HfSnPb2O6 (P4/mmm): the pressure is sought at which the lattice parameter a equals 4.07 Å within 0.01 Å. Runs use PBEsol in VASP 6.6.1. Runs are available only at 0, 5, 10, 15 and 20 GPa.

The first run, at 0 GPa, gives 4.10 Å. The result so far is too high, and pressure usually shortens the lattice parameters. This points to 10 GPa, which gives 4.03 Å. The last two runs, joined by a straight line, put the target near 4.3 GPa. The run at 5 GPa, the closest setting available, gives 4.07 Å. This meets the target of 4.07 Å within tolerance, so no further runs are needed.